The question addressed is at which pressure the volume per atom of TiNbC2 (P4/mmm) reaches 10.689 Å³, within 0.008 Å³. This is answered by MACE-MPA-0 calculations in MACE. The runs are limited to 0, 1.5, 3 and 4.5 GPa, and no other settings can be calculated.

A first run was made at 0 GPa, giving 10.801 Å³.
The result so far is too high. Given that pressure lowers the volume per atom, the appropriate next setting is 3 GPa, and the value obtained with it is 10.694 Å³.
The tolerance is met, so the search is ended here.